The aim was a mean nearest-neighbour distance of 2.572 Å for V (bcc), within 0.003 Å, by adjusting the pressure. All runs were PET-OMat-S calculations in UPET 0.3.1. I should mention that I'm limited to 0, 4, 8, 12 and 16 GPa, and runs at any other setting aren't possible.

Starting at 0 GPa, I obtained 2.594 Å.

So far the value had come out too high. As pressure usually brings the atoms closer together, the sensible next step was 4 GPa, and that run gave 2.574 Å.

That falls within the tolerance, so no further runs were needed.